At which biaxial strain in the (001) plane does the in-plane stress of TaNbRu6 (P4/mmm) reach −2.9 GPa, within 0.3 GPa? We answer this with calculations using PET-MAD-S 1.6 in UPET. For this question, the runs are limited to -1.6, -0.8, +0.8 and +1.6 %. Other settings cannot be computed here.

The first run, at +0.8 %, gives 1.5 GPa.

So far the value is too high. Here some physics helps: more stretching needs more tensile stress. Following that, we try −1.6 % and get −2.9 GPa. This result is within the tolerance, and we are done after two runs.